Goal: among 11 crystals that contain tungsten, find one whose formation energy is -0.50 eV/atom within 0.07 eV/atom. Method: PBEsol calculations in Quantum ESPRESSO, one candidate after another. The table below lists the volume per atom for each candidate. These values come from earlier calculations.

```
candidate   structure  volume per atom (Å³)
ZrWSi            Ima2                16.289
W4Mo3            Fmmm                15.513
IrW2MoO8         Cmm2                10.961
W2MoSi6          C2/m                13.317
Ta3WMo2N6          P3                10.967
Pt3Ir5WMo7         Pm                14.639
TiAl2W5         P-4m2                15.220
RuW7            P-4m2                15.666
Nb2WMo2          C2/m                16.126
Na2W3O9         P-3m1                12.277
TaW7             Pm-3                16.161
```

To decide which candidate to try, we use what is known about crystals that contain tungsten. Earlier results show that those with a larger volume per atom mostly have a higher formation energy.

The first candidate is W4Mo3. Its formation energy comes out as 0.00 eV/atom.

This is too high, so the next candidate should have a smaller volume per atom. We take Pt3Ir5WMo7, whose volume per atom is 14.639 Å³. It gives -0.36 eV/atom.

The result is above the target. The next choice is a crystal with a smaller volume per atom: W2MoSi6, at 13.317 Å³. It gives -0.50 eV/atom.

This result is within the tolerance, so this is the crystal being sought.